Strain along [100] under uniaxial stress required for a target uniaxial stress in SrPt2As2 (P4/nmm)

At which strain along [100] under uniaxial stress does the uniaxial stress of SrPt2As2 (P4/nmm) come to -0.6 GPa, within 0.1 GPa? Calculations with PET-MAD-S 1.6 in UPET 0.3.1 answer this. Runs are possible at -1.5, -0.75, +0.75 and +1.5 % and at no other setting.

At -1.5 %, the first calculation gives -1.3 GPa. So far the result is too low. It is known that more stretching needs more tensile stress, and this points to +0.75 % as the next setting. That run gives 0.7 GPa.

Drawing a straight line through the last two results gives about -0.71 % for the target. The closest setting that can be run is -0.75 %. It gives -0.6 GPa. With this result inside the tolerance, the search for -0.6 GPa is complete after three runs.